The search covers 10 single layers. The goal is an effective electron mass of 0.30 mₑ, within 0.02 mₑ. Each candidate is calculated in turn with PBE in CP2K. The crystal structures used here were relaxed beforehand with PBE+D3(BJ).

The candidates and their minimum direct gaps from earlier calculations are listed in the table.

| candidate | minimum direct gap (eV) |
|---|---|
| HfSn2Se6 | 0.900 |
| WMoS4 | 1.799 |
| Nb2O5 | 2.855 |
| HfPt2S6 | 1.444 |
| ZrHf3Se7S | 0.532 |
| WMoO4 | 1.764 |
| Ta2BiPS4O4 | 2.544 |
| ZrMoTeO8 | 3.342 |
| W2SeS3 | 1.858 |
| ZrHf3Se4S4 | 0.738 |

Earlier results for single layers show that a larger minimum direct gap mostly goes with a larger effective electron mass. This guides the choice among the candidates.

First comes WMoS4, with an effective electron mass of 0.43 mₑ. The value is too high. So the next pick is HfPt2S6, whose minimum direct gap is smaller, at 1.444 eV. It gives 0.82 mₑ. The result for HfPt2S6 moved away from the target, against the rule of thumb. So the minimum direct gap is not all that counts. The search goes on. Since the value is above the target, we turn to ZrHf3Se7S, with a smaller minimum direct gap of 0.532 eV. It returns 0.30 mₑ. This crystal matches the target. The search ends after three runs.